We want to find the strain along [1-100] under uniaxial stress at which AlP (wurtzite) has a mean nearest-neighbour distance of 2.4091 Å, to within 0.0010 Å, using GFN1-xTB in tblite. Only the settings -2, -1, 0, +1 and +2 % are available for runs, so the search is limited to these.

The search begins at 0 %, where the value is 2.4066 Å.

Our current value is too low. Physics points the way here: stretching a crystal usually moves its atoms apart. Following that, we moved to +1 % and obtained 2.4091 Å. The result is within the tolerance, which completes the search after two runs.